Task: among 9 crystals of space group P2/c, find one with a formation energy of −0.81 eV/atom, within 0.07 eV/atom. Each candidate is calculated in turn with PBEsol in GPAW 26.7.0. Each candidate has a known mean nearest-neighbour distance from earlier calculations. See the table.

```
candidate	mean nearest-neighbour distance (Å)
GaSn2Pb2	2.950
Ti2TaGe3	2.639
NiWO4	1.877
ZrTiSi4	2.563
HfWSi4	2.534
TiSiGe	2.566
NbInO4	1.947
BiSb	2.959
LiGaSeS	2.514
```

For crystals of space group P2/c, those with a larger mean nearest-neighbour distance mostly have a higher formation energy. This guides the choice.

The calculation for HfWSi4 comes first. It gives a formation energy of −0.45 eV/atom. The value is too high. A smaller mean nearest-neighbour distance should help, so we try NbInO4 (1.947 Å). It gives −2.33 eV/atom. Draw a straight line through the last two results. It meets the target at a mean nearest-neighbour distance of about 2.422 Å. So we try LiGaSeS, whose mean nearest-neighbour distance is 2.514 Å. It gives −0.86 eV/atom. This is the crystal we were looking for.